Using PBEsol+U in the unnamed plane-wave code, candidates from 15 crystals of two elements are calculated in turn to find a band gap of 1.55 eV, within 0.20 eV.

Earlier calculations give the mean nearest-neighbour distance of every candidate:

| candidate | structure | mean nearest-neighbour distance (Å) |
|---|---|---|
| Cu2S | Cmcm | 2.21 |
| TiO2 | rutile | 1.95 |
| SiO2 | P4_2/mnm | 1.77 |
| MnSe | rock salt | 2.73 |
| TiO2 | P4_2/mnm | 1.95 |
| GdRu3 | Cu3Au type | 2.83 |
| MnTe | R-3m | 2.93 |
| GeO2 | rutile | 1.88 |
| Cu3N | ReO3 type | 1.90 |
| SnO2 | rutile | 2.07 |
| VO | rock salt | 2.08 |
| PrO2 | fluorite | 2.35 |
| SiO2 | rutile | 1.77 |
| MnS | R-3m | 2.61 |
| HfO2 | P4_2/mnm | 2.08 |

Earlier results for crystals of two elements show that those with a larger mean nearest-neighbour distance mostly have a smaller band gap. This guides the choice.

A first calculation for Cu3N gives 1.19 eV.

Since the value is too low, SiO2 (P4_2/mnm) is tried next for its smaller mean nearest-neighbour distance of 1.77 Å. It gives 5.35 eV.

Linear estimate from the last two results: a mean nearest-neighbour distance of about 1.89 Å. Next is GeO2 (1.88 Å), the closest left, with 1.57 eV.

Found after three runs: this crystal is within the tolerance of the target value.